At which share of S replaced by Se does the density of HgS (zinc blende) reach 7.947 g/cm³, within 0.020 g/cm³? I answer this question with PBEsol calculations in Quantum ESPRESSO 7.5. The settings at which I am able to carry out runs are 0, 25, 50, 75 and 100 %.

The first run, at 0 %, gives 7.588 g/cm³.

My first run used a setting at the end of the range, and its value came out too low. Only settings on one side remain, so I try 25 % next, which gives 7.716 g/cm³.

From the last two runs, a straight line suggests about 70 %. I take 75 %, the nearest available setting, which gives 7.938 g/cm³.

That meets the tolerance, and the search is complete.